Finding the strain along [0001] under uniaxial stress at which Li3AlH6 (R-3) reaches a target volume per atom

For Li3AlH6 (R-3), where does the volume per atom hit 8.659 Å³, to within 0.007 Å³, as we vary the strain along [0001] under uniaxial stress? We find out with PBEsol in VASP 6.6.1. Now, runs can be done at 0, +1, +2 and +3 %, but not at any other setting.

We start at +2 %, which gives 8.610 Å³. The value so far is too low, and since stretching a crystal usually gives it more volume, the next setting to try is +3 %, which gives 8.656 Å³. That is close enough, and with two runs made the search is finished.